**Target transverse strain of Ge4TeSe2S (Pm): scan over strain along [100] under uniaxial stress**

Calculations with rev-vdW-DF2 in VASP 6.6.1 were used to find the strain along [100] under uniaxial stress giving Ge4TeSe2S (Pm) a transverse strain of 0.26 %, within 0.05 %. The set of settings was fixed in advance at -1.5, -0.75, +0.75 and +1.5 %, so runs could be made at these values only.

At +1.5 %, the first run gave -0.49 %.

The result up to this point was too low, and a crystal that is stretched in one direction usually shrinks across it. The search therefore went on with +0.75 %, which gave -0.26 %.

A straight line through the last two runs reached the target at about -0.95 %. The nearest setting available, -0.75 %, gave 0.24 %.

The value lay within the tolerance, which ended the search.

The following table lists the runs in the order they were made.

```
strain (%),transverse strain (%)
1.5,-0.49
0.75,-0.26
-0.75,0.24
```